At which share of Na replaced by Li does the maximum zone-centre vibration frequency of Na4AgBr2Cl3 (Immm) hit 302.37 cm⁻¹, within 4.00 cm⁻¹? We find out by running PET-MAD-S 1.6 calculations in UPET. For this study, runs are limited to 25, 50, 75 and 100 %, with nothing in between.

Our first run is at 25 %. It comes out at 250.71 cm⁻¹.

Too low at the very first setting, which was already at the edge of the range. So the search can only continue on one side, and 50 % is the next stop. It returns 302.16 cm⁻¹.

Close enough to the target of 302.37 cm⁻¹, so we are done after two runs.